Calculations with PBEsol in VASP were run to find the pressure that brings the volume per atom of HfMoN2 (P-6m2) to 10.524 Å³, within 0.020 Å³. Calculations can only be run at 0, 4, 8 and 12 GPa.

With the first setting, 0 GPa, the value is 10.783 Å³. Because pressure lowers the volume per atom, a value that is too high calls for a move toward 8 GPa. The run there gives 10.516 Å³. This lies within the tolerance, and the search ends here.